At which pressure does the mean nearest-neighbour distance of PbSb2O6 (P-31m) reach 2.0841 Å, within 0.0020 Å? This section answers the question with vdW-DF-cx calculations in SIESTA 5.4.2. Keep in mind that the settings are fixed in advance. Only 0, 3, 6 and 12 GPa can be used.

A first calculation at 0 GPa yields 2.1081 Å. We know that pressure usually brings the atoms closer together. With the current value too high, this points to 3 GPa as the next setting, which gives 2.0958 Å.

From the last two runs, a linear estimate gives about 5.9 GPa. The run at 6 GPa, the nearest setting available, yields 2.0854 Å. This is within the tolerance, so the search ends after three runs.